## Tuning the basal-plane lattice thermal conductivity at 300 K of GaBP2 (P-4m2) by pressure

Task: find the pressure at which the basal-plane lattice thermal conductivity at 300 K of GaBP2 (P-4m2) reaches 92.35 W/(m K), within 0.50 W/(m K). Calculations with PBEsol in VASP 6.6.1 answer this. The available settings are 0, 1.5, 3 and 4.5 GPa, and nothing in between can be run.

The first run, at 0 GPa, gives 88.38 W/(m K). Run one took an extreme setting and fell short. Settings on one side are all that is left. Trying 3 GPa gives 95.98 W/(m K).

The last two results, joined by a straight line, point to about 1.6 GPa. At 1.5 GPa, the closest setting, the value is 92.46 W/(m K). That is within the tolerance of the target, so the search ends.